## Which of the crystals that contain magnesium has the wanted shear modulus

Among 12 crystals that contain magnesium, we search for a shear modulus of 77.04 GPa, with a tolerance of 1.00 GPa. The shear modulus is calculated for one candidate after another, with PET-OMat-S in UPET. Below is the mean nearest-neighbour distance of each candidate. These numbers are from earlier calculations.

\begin{tabular}{lrr}
\hline
candidate & structure & mean nearest-neighbour distance (Å) \\
\hline
MgSnSe3 & R-3 & 2.69 \\
Mg4CdO5 & Cm & 2.01 \\
Mg3Sn2PbSe3S3 & Cm & 2.76 \\
MgZnCd2Te3Se & Pm & 2.68 \\
MgZnHgTe3 & Imm2 & 2.77 \\
Mg3Cu3P4 & P-43m & 2.42 \\
MgZnO2 & P-4m2 & 2.00 \\
Mg4HfSi2SnN8 & P1 & 1.88 \\
MgFeSe2 & Cm & 2.50 \\
Mg7SeS6 & Imm2 & 2.47 \\
MgCd3HgSe5 & Cm & 2.65 \\
Mg2WGeO6 & R3 & 2.01 \\
\hline
\end{tabular}

Among crystals that contain magnesium, a larger mean nearest-neighbour distance mostly goes with a lower shear modulus. This is known from earlier results. It guided my choice.

1. We start with MgZnHgTe3. The result is 15.12 GPa.
2. The value is too low, so the next crystal needs a smaller mean nearest-neighbour distance. We try Mg4HfSi2SnN8 (1.88 Å) and get 76.87 GPa.

That matches the target of 77.04 GPa within the tolerance. The search ends with this crystal.